Task: find the strain along [110] under uniaxial stress at which MgSnTeSe (P4/mmm) has a transverse strain of 0.21 % (tolerance 0.02 %). Calculations are run with PET-OMat-S in UPET. No settings other than -1.5, -0.75, +0.75 and +1.5 % can be run.

Starting at +0.75 %, a value of -0.11 % is found. Result so far: too low. It is known that a crystal that is stretched in one direction usually shrinks across it. Accordingly, -0.75 % was run next and gave 0.10 %. A straight line through the last two runs reaches the target at about -1.54 %. The nearest available setting, -1.5 %, gives 0.21 %. The result lies within the tolerance of the target, so the search was ended after three runs.